Finding the biaxial strain in the (0001) plane that gives Mo2TeSe2S (P3m1) a target band gap

For Mo2TeSe2S (P3m1), the biaxial strain in the (0001) plane is varied until the band gap reaches 0.86 eV within 0.02 eV. Each run is a G0W0@PBE calculation in VASP. The geometries come from an earlier relaxation with PBE+D3(BJ). Results are available for -1.6, -0.8, 0, +0.8 and +1.6 %, and nowhere in between.

A first calculation at +0.8 % yields 0.72 eV. This is too low, and one run does not show which way to go, so a second run follows at +1.6 %. It gives 0.60 eV. Following a straight line through the last two points, the target should be reached near −0.13 %. At 0 %, the closest available setting, the result is 0.85 eV. Since this lies within the tolerance of the target, no further runs are needed.